The aim is to find the share of Au replaced by Ag that gives Au (P6_3/mmc) a lattice parameter c of 9.3144 Å, to within 0.0100 Å. Runs with LDA in the unnamed plane-wave code settle the question. Runs are available only at the following settings: 0, 25, 50, 75 and 100 %.

The search starts at 25 %, which gives 9.4046 Å. That is too high. One run does not show which way to go, so a second run follows at 50 %. It gives 9.3208 Å. That falls within the tolerance, which completes the search in two runs.